The aim is to identify which of 14 crystals that contain zinc has a density of 12.0 g/cm³, to within 0.1 g/cm³. The density is calculated with PBE in VASP, one candidate at a time.

Each candidate is listed below together with its mean atomic mass, which is already known.

```
candidate           mean atomic mass (u)
Zn8Au5 (I-43m)                       116
Zn4Cd2SnPbTe8 (Pm)                   115
ZnSnSb2 (I-42d)                      107
Mg3ZnO4 (C2/c)                        25
Cs2Zn3N2O (P6/mmm)                    63
Zn3Se2S (Cmcm)                        64
Na2VZnO4 (P-6m2)                      28
MgZn3HgSe5 (R3m)                      82
Zn4Si2GeSnN8 (P1)                     39
MgZn2 (P6_3/mmc)                      52
Ca8ZnCuO10 (R-3m)                     30
Zn2CdSeS2 (P3m1)                      64
Zn2PbSbP (P4mm)                       98
Ba4MgZnAs4 (I222)                     94
```

In selecting candidates, use is made of the observation, based on earlier results for crystals that contain zinc, that a higher mean atomic mass is mostly associated with a higher density.

As the first candidate, Mg3ZnO4 is calculated, yielding a density of 4.3 g/cm³. Since the result falls short of the target, the next candidate is chosen with a higher mean atomic mass. This is Zn8Au5, with a mean atomic mass of 116 u, and its calculation yields 12.0 g/cm³. This crystal is therefore the one that was sought, and the search ends after two runs.